Using PBEsol in Quantum ESPRESSO 7.5, we looked for the pressure at which the mean nearest-neighbour distance of NaF (rock salt) equals 2.23 Å to within 0.01 Å. The calculations can only be carried out at 0, 2, 4 and 8 GPa, so the answer has to come from among these settings.

The search begins at 0 GPa, where the value is 2.32 Å. Our current value is too high. Physics points the way here: pressure usually brings the atoms closer together. Following that, we moved to 2 GPa and obtained 2.29 Å. Since the last run approached the target without reaching it, we move on to 4 GPa and obtain 2.27 Å. The linear estimate from the last two runs is about 8.0 GPa. The closest setting we can use is 8 GPa, which yields 2.23 Å. This meets the tolerance, and the search is finished.